The question is which biaxial strain in the (001) plane gives HfWO5 (Pmm2) a band gap of 0.556 eV, within 0.010 eV. It was answered by calculations with r2SCAN in VASP. Calculations are available only at the following settings: -1, 0, +1 and +2 %.

Starting from −1 %, the first result is 0.336 eV. The first run sat at one end of the available settings and its value came out too low. That leaves only the settings on one side, so the next run uses 0 %, which gives 0.437 eV. From the last two runs, a linear estimate places the target at about +1.2 %. At +1 %, the closest available setting, the result is 0.517 eV. That moved toward the target without reaching it. Going further, to +2 %, gives 0.584 eV. Here the available settings are simply too coarse. The target of 0.556 eV falls between neighbouring settings +1 % and +2 %, and neither result is within the tolerance. Interpolating in a straight line gives about +1.6 %. The closest actual result is 0.584 eV, for +2 %.